# Adjustment of biaxial strain in the plane normal to [001] for a prescribed volume per atom of Si (diamond)

Sought: the biaxial strain in the plane normal to [001] that gives Si (diamond) a volume per atom of 19.90 Å³, within 0.04 Å³. All runs were made with r2SCAN in the unnamed code. No settings other than -3, -2.5, -2, -1.5, -1, -0.5 and 0 % were considered in the calculations.

The first run, at 0 %, gives 20.17 Å³. The next run used -1 %, which gave 19.91 Å³. This setting was chosen on the side indicated by physics, since stretching a crystal usually gives it more volume and the preceding value was too high. The deviation from the target is within the tolerance. The search was therefore closed.